At which strain along [0001] under uniaxial stress does the volume per atom of Co5Pd3 (P-6m2) reach 12.70 Å³, within 0.01 Å³? We answer this with PBE calculations in VASP 6.6.1. The calculations can be set up for the following settings and no others: -0.5, 0, +0.5 and +1 %.

We start at +1 % and obtain 12.79 Å³. The value so far is too high. Since stretching a crystal usually gives it more volume, the next run uses 0 %. It gives 12.73 Å³. The last two runs define a line that meets the target near -0.50 %. Running at -0.5 %, the nearest setting, gives 12.70 Å³. The deviation from the target of 12.70 Å³ is within the tolerance, so no further runs are needed.